## Which of the crystals of the NiAs type has the wanted lattice parameter a

One at a time, 11 crystals of the NiAs type are calculated with PET-MAD-S 1.6 in UPET 0.3.1 until one has a lattice parameter a of 3.630 Å, within 0.050 Å.

Below are the candidates and their already known mean atomic mass.

| candidate | mean atomic mass (u) |
|---|---|
| NbAs | 83.9 |
| AlP | 29.0 |
| MoP | 63.5 |
| ScTe | 86.3 |
| NbTe | 110.3 |
| PtPb | 201.1 |
| BaO | 76.7 |
| SnS | 75.4 |
| GaTe | 98.7 |
| ZrN | 52.6 |
| LaTe | 133.3 |

For crystals of the NiAs type, earlier results link a higher mean atomic mass with a larger lattice parameter a in most cases. That trend steers the choice of candidate. First candidate: PtPb. It gives 4.338 Å. That is too high, so next comes a crystal with a lower mean atomic mass: NbTe, at 110.3 u. It gives 3.635 Å. The crystal matches the target of 3.630 Å, so no further crystals need checking.